Finding the strain along [1-100] under uniaxial stress that gives ZnCuO2 (P3m1) a chosen Fermi velocity

We want to find the strain along [1-100] under uniaxial stress at which ZnCuO2 (P3m1) has a Fermi velocity of 2.206 ×10⁵ m/s, with a tolerance of 0.003 ×10⁵ m/s. To do this, we run PBEsol calculations in Quantum ESPRESSO at several settings. Runs were not possible at arbitrary settings. We could use -2, -1, 0, +1 and +2 % and no others.

We begin at 0 % and obtain 2.192 ×10⁵ m/s.

The result lies below the target, but from a single run the right direction is unknown. A run at +2 % gives 2.132 ×10⁵ m/s.

The last step went the wrong way, so we try −1 %, on the other side. It gives 2.207 ×10⁵ m/s.

This meets the target within the tolerance, and the search stops here. All together, three runs were made.

If we interpolate between the runs, the setting for exactly 2.206 ×10⁵ m/s comes out at about −0.93 %.